Target: volume per atom of 13.136 Å³ for Zn2CdO3 (Imm2), within 0.007 Å³. Setting to vary: biaxial strain in the (001) plane. Calculations with r2SCAN in the unnamed plane-wave code. The available settings are -1.5, -0.75, 0, +0.75 and +1.5 %. Nothing in between can be run.

Initial setting 0 %. Got 13.103 Å³. So far the value is too low. We know that stretching a crystal usually gives it more volume. That points to +0.75 %, which gives 13.136 Å³. That is within the tolerance. We stop here.